The maximum zone-centre phonon frequency without LO shift of TaNbC2 (P-6m2) as a function of pressure

This section determines the pressure at which TaNbC2 (P-6m2) attains a maximum zone-centre phonon frequency without LO shift of 733.9 cm⁻¹, within 3.0 cm⁻¹, using PBE calculations carried out in VASP 6.6.1. Calculations are available at 0, 5, 10 and 20 GPa and at no other settings.

Starting at 0 GPa gives a value of 673.0 cm⁻¹. The first run was placed at one end of the range of settings, and its result came out too low. Only settings on one side are left to try, so the search moves to 5 GPa, which gives 689.9 cm⁻¹. Fitting a straight line to the last two runs gives an estimate of about 18.0 GPa for the target. With 20 GPa as the nearest available setting, the result is 734.5 cm⁻¹. Since this falls within the tolerance, the search is complete.